The task is to find the biaxial strain in the (001) plane at which HfO2 (P4_2/nmc) has a minimum direct gap of 6.17 eV. A result within 0.01 eV counts. We use G0W0@PBE in VASP. A note on structures. These were relaxed with PBE before the calculations here. The available settings are -1, 0, +1 and +2 %. No values in between can be computed here.

The first run is at 0 %. It gives 6.14 eV. We are too low, and one point says nothing about the slope. Next we run at −1 %, and get 6.16 eV. This is within the tolerance, and the search ends. In total we made two runs.